Setting the band gap of Ta2Pb2O7 (Fd-3m) by variation of pressure

Using PBE in ABINIT 10.8.3, runs on Ta2Pb2O7 (Fd-3m) are made at several values of pressure until the band gap comes to 1.588 eV, within 0.007 eV. The accessible settings are limited to 0, 3, 6 and 12 GPa, and the answer is therefore confined to these values.

The series began at 0 GPa, with a result of 1.633 eV.

Because the first run was made at the extreme setting and its result was too high, the search can proceed in one direction only. The run at 3 GPa followed and gave 1.600 eV.

The change was in the right direction but insufficient, so the setting was moved further, to 6 GPa. It gave 1.567 eV.

The target of 1.588 eV is bracketed by the results for 3 GPa and 6 GPa, which are neighbours among the available settings. Both miss the tolerance, so no setting is accepted. The result for 3 GPa is the closest, at 1.600 eV. By linear interpolation the target would be reached at about 4.1 GPa.